In this part we want to find which of 9 crystals of space group C2/m has a volume per atom of 24.696 Å³, within 0.600 Å³. The volume per atom is calculated for one candidate at a time with SevenNet-l3i5+D3(BJ) in SevenNet 0.13.0.

The table below lists the mean atomic mass of each candidate, which we already know.

\begin{tabular}{lr}
\hline
candidate & mean atomic mass (u) \\
\hline
TaAlO4 & 45.32 \\
TiGe3O8 & 32.81 \\
Zr3HfO8 & 48.35 \\
SnSeS & 76.58 \\
Na3Li3CdBr8 & 56.10 \\
Mg4ZnO5 & 24.26 \\
Y6ScInN8 & 50.33 \\
Mg3ZnO4 & 25.29 \\
ZrHf2S6 & 71.17 \\
\hline
\end{tabular}

For crystals of space group C2/m, a higher mean atomic mass usually goes along with a larger volume per atom, based on earlier results. This helped us choose the next candidate.

The first candidate is TaAlO4, and its volume per atom comes out as 11.934 Å³. Since this is too low, the next candidate should have a higher mean atomic mass. We chose ZrHf2S6 (71.17 u) and got 21.793 Å³. That falls short of the target. Moving to a higher mean atomic mass, we tried SnSeS at 76.58 u, which gives 24.418 Å³. This matches 24.696 Å³ within the tolerance, so the search is over.